## Tuning the transverse strain of GeSn3Pb4 (P2) by strain along [001] under uniaxial stress

The question is which strain along [001] under uniaxial stress brings the transverse strain of GeSn3Pb4 (P2) to -0.75 %, within 0.08 %. It is answered with PET-OMat-S in UPET 0.3.1. Values are available at -2, -1, +1 and +2 %. Other settings have no entries.

First run: at +1 %, -0.38 %.
Because a crystal that is stretched in one direction usually shrinks across it, a value that is too high calls for a move to +2 %. The run with +2 % gives -0.76 %.
The target is met within the tolerance. The search ends after two runs.
By interpolation between the runs, the value -0.75 % lies at about +1.97 %.